Which of these 12 crystals that contain aluminium has a bulk modulus of 175 GPa, within 5 GPa? To answer that, the candidates were calculated one at a time with PET-OMat-S in UPET. Earlier calculations give the formation energy for every candidate, listed here:

```
candidate,structure,formation energy (eV/atom)
MnAl2Ni3,P4/mmm,-0.46
AlIn6Sb5As2,R3m,-0.14
NbAl6W,Cmmm,-0.28
AlInPt5,P4/mmm,-0.48
Al3GaB2N6,P31m,-1.03
TiAlCu,P3m1,-0.09
Y3Ti3Al2C2,P4mm,-0.37
Al3SbAs2,Imm2,-0.35
Al4Ni2AgRu,P4/mmm,-0.47
Al3GaB2AsP5,Cm,-0.31
HfNbAlC,P-3m1,-0.63
Ta6AlPt,P-4m2,-0.30
```

A helpful pattern from earlier work on crystals that contain aluminium is that those with a higher formation energy mostly have a lower bulk modulus. We can use that to decide which candidate to try.

For the first run I took Al3GaB2N6, and the result is 225 GPa.

The value is too high. Going to a higher formation energy leads to AlInPt5 at -0.48 eV/atom, which gives 175 GPa.

That is close enough to 175 GPa, so the search stops with this crystal.